This record addresses the following question: at which shear strain between [010] and [100] does the Fermi velocity of Ga3Au (Amm2) reach 10.40 ×10⁵ m/s, within 0.01 ×10⁵ m/s? The answer is determined by calculations with PBEsol in the unnamed plane-wave code. The search is restricted to the computed settings, namely 0, +1.5, +3 and +4.5 %.

A first calculation at 0 % gives 10.43 ×10⁵ m/s.

A value that is too high at the outermost setting leaves only one direction open. This was the outcome of the first run, and the search continued with +1.5 %, which gave 10.39 ×10⁵ m/s. As the result falls within the tolerance, the search is complete.